**Which of the films that contain boron has the wanted electron affinity**

Calculations in Quantum ESPRESSO with PBEsol give the electron affinity of one candidate at a time. The search covers 14 films that contain boron. The target is 5.177 eV, within 0.200 eV. The mean nearest-neighbour distance of every candidate is known from earlier calculations. Here they are.

```
candidate           crystal structure                   film  mean nearest-neighbour distance (Å)
GaBP2(11-20)                     P3m1                  5.2 Å                                 2.03
InBAsN(11-20)                     R3m                  6.9 Å                                 1.77
Ba2CaB2O6(100)                   C2/m                  4.2 Å                                 1.70
AlB2N3(100)                     I-4m2                  6.8 Å                                 1.59
LaBC(100)                        I4mm                  8.0 Å                                 1.84
Al2In2BAs5(010)                    Cm                  6.0 Å                                 2.34
ZrBN2Cl(100)                    I-4m2                  7.8 Å                                 1.73
AlBN2(11-20)                     P3m1                  5.7 Å                                 1.55
AlGaB2N4(11-20)                  P3m1                  7.2 Å                                 1.60
AlGa2B3N6(010)                     Cm                  4.3 Å                                 1.58
Al2B2PN3(010)                      Cm                  4.0 Å                                 1.66
BP(110)                   zinc blende                  9.6 Å                                 1.92
Al5Ga3B2N10(11-20)                  –  8 Å, B at the surface                                 1.73
LiBO2(010)                     P2_1/c                 10.9 Å                                 1.49
```

Among films that contain boron, a larger mean nearest-neighbour distance mostly goes with a larger electron affinity. Earlier results show this. We use it to pick the next candidate.

First up: Al5Ga3B2N10(11-20), with an electron affinity of 3.127 eV.

The value is below the target. Next is GaBP2(11-20), with a larger mean nearest-neighbour distance of 2.03 Å. It gives 5.302 eV.

This is within the tolerance. It is the crystal we were looking for.